## Strain along [111] under uniaxial stress as a route to a target mean nearest-neighbour distance in AlP (zinc blende)

At which strain along [111] under uniaxial stress does the mean nearest-neighbour distance of AlP (zinc blende) reach 2.4091 Å, within 0.0003 Å? Calculations with GFN1-xTB in tblite 0.8.0 answer this. The search is limited to the settings -1, 0, +1 and +2 %, since runs are possible there and nowhere else.

A first run at 0 % gives 2.4082 Å. The current result is too low, and stretching a crystal usually moves its atoms apart. The search therefore continues with +2 %, which gives 2.4114 Å. Drawing a straight line through the last two results puts the target near +0.6 %. The next run is at +1 %, the nearest setting available, and gives 2.4096 Å. The target of 2.4091 Å falls between two neighbouring settings, 0 % and +1 %. Neither result is close enough. The closer of the two is +1 %, which gives 2.4096 Å. Drawing a straight line between the results, the target corresponds to about +0.6 %.

Below is a summary of all the runs, kept in the order in which they were done.

```
strain (%)  mean nearest-neighbour distance (Å)
0                                        2.4082
2                                        2.4114
1                                        2.4096
```